**Screening crystals of space group P2_1 for a given value of minimum optical phonon frequency**

Among 12 crystals of space group P2_1, the aim is to find a crystal with a minimum optical phonon frequency of 59.70 cm⁻¹, within 3.00 cm⁻¹. The calculations use PET-OMat-S in UPET and treat one candidate at a time. The following table lists the bulk modulus of each candidate, taken from earlier calculations.

```
candidate  bulk modulus (GPa)
RbBiP2Se6               12.54
Pd2Sb2PCl               74.94
PdMoGe2                143.58
Pd2Sb2PBr               81.35
MnPtSiGe               124.62
Mn2AlSb                109.29
NiMoSi2                181.26
NbMnSn2                 84.67
Pd2Sb2PI                78.15
FeMoSi2                191.42
HfMoO4                 215.28
AlGaInN3               157.21
```

Among crystals of space group P2_1, a higher bulk modulus has mostly gone with a higher minimum optical phonon frequency in earlier results, and the search uses this as a guide. The first result is that of Pd2Sb2PBr: 43.97 cm⁻¹. The result is too low. Turning to a higher bulk modulus, the next candidate is Mn2AlSb (109.29 GPa), which gives 92.79 cm⁻¹. A straight line through the last two results puts the target at a bulk modulus of about 90.35 GPa. Of the candidates left, NbMnSn2 comes nearest (84.67 GPa), and it gives 59.10 cm⁻¹. The search ends here, as this crystal is the one that was looked for.